### Finding a target shear modulus among crystals of space group Cmmm

This search goes through 12 crystals of space group Cmmm until one reaches a shear modulus of 127.01 GPa within 4.00 GPa. Calculations use SevenNet-l3i5 in SevenNet, one candidate at a time.

Earlier calculations give the following values of mean nearest-neighbour distance for the candidates.

```
candidate  mean nearest-neighbour distance (Å)
HfSiO4                                   1.861
TaSbO4                                   2.047
YTaO4                                    2.040
ScTaO4                                   2.014
NiPd3Si8                                 2.404
LaTaO4                                   2.067
NbSiO4                                   1.843
RbKFe4As4                                2.570
ZrGeO4                                   1.962
SnSiO4                                   1.849
NbRuO4                                   2.026
YSc2In2N5                                2.295
```

Among crystals of space group Cmmm, a larger mean nearest-neighbour distance has mostly gone with a lower shear modulus in earlier results. The search uses this to pick candidates.

The first candidate is RbKFe4As4, with a shear modulus of 21.88 GPa. The value falls short. ZrGeO4, with a smaller mean nearest-neighbour distance of 1.962 Å, is tried next and gives 98.55 GPa. Since the value is too low, we choose NbSiO4, whose mean nearest-neighbour distance is smaller at 1.843 Å. The result is 124.67 GPa. This crystal matches the target of 127.01 GPa, and the search ends after three runs.